At which pressure does the density of NbSiC2 (P6_3mc) reach 4.89 g/cm³, within 0.02 g/cm³? This is answered here by calculations with optB88-vdW in SIESTA 5.4.2. For reference, the available settings are 0, 5, 10 and 20 GPa, and no others.

The first run, at 0 GPa, gives 4.76 g/cm³.

So far the result is too low, and pressure raises the density. The search therefore continues with 5 GPa, and the value becomes 4.89 g/cm³. This lies within the tolerance, so the search ends after two runs.